Choice of biaxial strain in the (0001) plane for a set volume per atom of GaInN2 (R-3m)

Which biaxial strain in the (0001) plane gives GaInN2 (R-3m) a volume per atom of 10.82 Å³? The tolerance is 0.03 Å³. Runs with PBEsol in Quantum ESPRESSO 7.5 settle this. The permitted settings are -3, -2, -1 and 0 %. Runs at other settings are not possible.

A first calculation at 0 % yields 10.99 Å³.

It is known that stretching a crystal usually gives it more volume. The value reached so far is too high. The next run therefore uses −1 %. Its result is 10.82 Å³.

This is close enough to the target. No further runs are needed.